At which shear strain between [110] and [001] does GaSb (zinc blende) attain a minimum direct gap of 0.71 eV, within a tolerance of 0.01 eV? Calculations with HSE06 in VASP are used to answer this. The atomic positions and cell parameters were fixed at the result of a preceding relaxation with r2SCAN. Calculations are available only at the following settings: 0, +0.75, +1.5 and +2.25 %.

The first run, at 0 %, gives 0.77 eV. At the extreme setting used first, the computed value is too high. The remaining settings lie on a single side, and +1.5 % is taken next. It gives 0.71 eV. The result matches the target within the tolerance, and the workflow stops after two runs.